**Search over strain along [001] under uniaxial stress for a wanted mean nearest-neighbour distance of CoNiCu2 (Pmm2)**

The question addressed is which strain along [001] under uniaxial stress gives CoNiCu2 (Pmm2) a mean nearest-neighbour distance of 2.4886 Å to within 0.0009 Å. The answer comes from a series of PBE calculations in GPAW 26.7.0. The available settings are 0, +0.5, +1 and +1.5 %, and runs at any other setting are not possible.

Starting at 0 %, the workflow obtains 2.4912 Å.

With the starting setting at the edge of what is available and its result above the target, the search can only proceed in one direction. It moves to +0.5 %, where the calculation returns 2.4869 Å. Because the results for the neighbouring settings 0 % and +0.5 % bracket the target of 2.4886 Å without either lying within the tolerance, no setting is selected. The nearer one is +0.5 %, which gives 2.4869 Å. A straight line through both results meets the target at approximately +0.30 %.